Search log for HfTaC2 (P4/mmm): which pressure gives a mean nearest-neighbour distance of 2.2395 Å, with a tolerance of 0.0020 Å? Each point is a PBE calculation in VASP. Available settings for the runs: 0, 5, 10, 15 and 20 GPa, and no others.

Starting point 0 GPa yields 2.2697 Å. With the value too high and the fact that pressure usually brings the atoms closer together, 10 GPa is the next setting to run. It yields 2.2453 Å. Going further in the same direction, to 20 GPa, gives 2.2239 Å, since the last step did not go far enough. Drawing a straight line through the two latest results puts the target at about 12.7 GPa, so 15 GPa is used as the nearest available setting. Result: 2.2342 Å. Closing this search with no hit. Best result is 2.2342 Å from 15 GPa. The target, 2.2395 Å, falls between the results for the adjacent settings 10 GPa and 15 GPa, and a straight line between them would reach it near 12.6 GPa.